Question: at which biaxial strain in the (0001) plane does the strain normal to the plane of ScAlN2 (R-3m) reach 0.6 %, within 0.1 %? We answer it with calculations using PET-OMAD-S+D3(BJ) in UPET. The available settings are -1.6, -0.8, +0.8 and +1.6 %. There are no runs at any other setting.

We start at +0.8 %. That gives -0.3 %.

Current value: too low. The physics says that a crystal that is stretched in a plane usually gets thinner across it, so the next setting is -1.6 %, and it yields 0.6 %.

That meets the target of 0.6 % within the tolerance, which ends the search.